# Finding the pressure that gives KLiTe2 (P6_3/mmc) a chosen volume per atom

Calculations with PBE in GPAW are used to find out at which pressure the volume per atom of KLiTe2 (P6_3/mmc) equals 34.6 Å³, within 0.2 Å³. Only the following settings are available for runs: 0, 0.5, 1, 1.5 and 2 GPa.

We begin at 0 GPa and obtain 35.8 Å³. At this stage the value is too high. Physics helps with the next step: pressure lowers the volume per atom. We therefore choose 1 GPa, which gives 33.8 Å³. From a straight line through the last two points we estimate 0.60 GPa. The closest setting available is 0.5 GPa, giving 34.7 Å³. We have reached the target of 34.6 Å³ within the tolerance, which ends the search.